We look for the biaxial strain in the (001) plane that gives TaNbW2 (P2/m) a volume per atom of 16.72 Å³, within 0.01 Å³, using r2SCAN calculations in VASP 6.6.1. The settings that can be run are -2.4, -1.6, -0.8 and 0 %, and nothing in between.

A first calculation at 0 % yields 16.80 Å³. So far the result is too high, and it is known that stretching a crystal usually gives it more volume. The search therefore continues with -1.6 % and obtains 16.63 Å³. The last two runs, joined by a straight line, point to about -0.75 %. At -0.8 %, the nearest setting available, the result is 16.72 Å³. Since this is within the tolerance, no further runs are needed. In total the search took three runs.